We look for a crystal with a longitudinal speed of sound of 6.590 km/s within 0.200 km/s among 12 crystals that contain oxygen. Each candidate gets its own PET-OMAD-S calculation in UPET 0.3.1. The table below lists the volume per atom for each candidate, taken from earlier calculations.

<table>
<tr><th>candidate</th><th>structure</th><th>volume per atom (Å³)</th></tr>
<tr><td>MoO3</td><td>ReO3 type</td><td>13.6</td></tr>
<tr><td>V4AgBiO12</td><td>P-1</td><td>14.9</td></tr>
<tr><td>NaLi2Co3O6</td><td>C2/m</td><td>8.4</td></tr>
<tr><td>WMoO6</td><td>P4/nmm</td><td>13.9</td></tr>
<tr><td>Rb2NbSbO6</td><td>Fm-3m</td><td>13.1</td></tr>
<tr><td>SiO2</td><td>I-42d</td><td>15.2</td></tr>
<tr><td>CuW2O6</td><td>Fm-3m</td><td>12.5</td></tr>
<tr><td>CO2</td><td>I-42d</td><td>7.6</td></tr>
<tr><td>PbZrO3</td><td>cubic perovskite</td><td>14.2</td></tr>
<tr><td>ZrO2</td><td>fluorite</td><td>10.8</td></tr>
<tr><td>Mg2TiSnO6</td><td>R3</td><td>10.8</td></tr>
<tr><td>Mg3ZnO4</td><td>Cmmm</td><td>9.5</td></tr>
</table>

Earlier results on crystals that contain oxygen guide the search. In that group, crystals whose volume per atom is larger mostly have a lower longitudinal speed of sound.

We start with CuW2O6, which gives 6.794 km/s. Since the value is too high, we choose Rb2NbSbO6, with a larger volume per atom of 13.1 Å³, and obtain 7.181 km/s. The rule of thumb fails for Rb2NbSbO6: its result moves away from the target. The volume per atom is not all that counts, and the search continues. We need a larger volume per atom and take WMoO6, with 13.9 Å³. It returns 6.667 km/s. That matches the target 6.590 km/s within the tolerance, and the search stops at this crystal after three runs.